**A wanted transverse speed of sound among crystals that contain copper**

One candidate at a time, SevenNet-l3i5 calculations in SevenNet give the transverse speed of sound of 9 crystals that contain copper until one reaches 1.56 km/s, within 0.03 km/s.

Known from earlier calculations, the mean nearest-neighbour distance values of the candidates are as follows.

\begin{tabular}{lrr}
\hline
candidate & structure & mean nearest-neighbour distance (Å) \\
\hline
AlCu2B2 & Cmmm & 2.009 \\
AlInCu2O4 & C2/m & 1.909 \\
CuGeP2 & I-42d & 2.303 \\
CoCu3Ag & Imm2 & 2.513 \\
GaInCu2O5 & P6\_3/mmc & 1.979 \\
CuI & wurtzite & 2.618 \\
CuBiO3 & R-3c & 1.944 \\
NiCu2Ir & P4mm & 2.528 \\
CoCu & WC type & 2.502 \\
\hline
\end{tabular}

In earlier results on crystals that contain copper, mean nearest-neighbour distances and transverse speeds of sound mostly move in opposite directions: a larger mean nearest-neighbour distance, a lower transverse speed of sound. That guides the choice.

To begin, CuBiO3 was calculated. It gives 2.14 km/s. Above target, so CuGeP2 is chosen for its larger mean nearest-neighbour distance of 2.303 Å. It yields 2.41 km/s. Mean nearest-neighbour distance pointed one way, but the result for CuGeP2 went the other. The rule of thumb has limits. To bring the value down, the next candidate has a larger mean nearest-neighbour distance: CuI (2.618 Å). It returns 1.55 km/s. The search ends with CuI, at 1.55 km/s, after three runs.